We seek the pressure at which Sb2PCl (P3m1) has a mean nearest-neighbour distance of 2.7807 Å, to within 0.0020 Å. The mean nearest-neighbour distance is calculated with PBEsol using VASP. Consider only 0, 1.5, 3 and 6 GPa, since runs at any other setting are not possible here.

The run at 0 GPa returns 2.7849 Å.
The value so far is too high. Since pressure usually brings the atoms closer together, the next setting is 1.5 GPa. It gives 2.7735 Å.
No available setting meets the tolerance. The target 2.7807 Å falls between the results for 0 GPa and 1.5 GPa, which are adjacent settings. The closest result is 2.7849 Å, at 0 GPa. A straight line between the two results gives about 0.6 GPa for the target.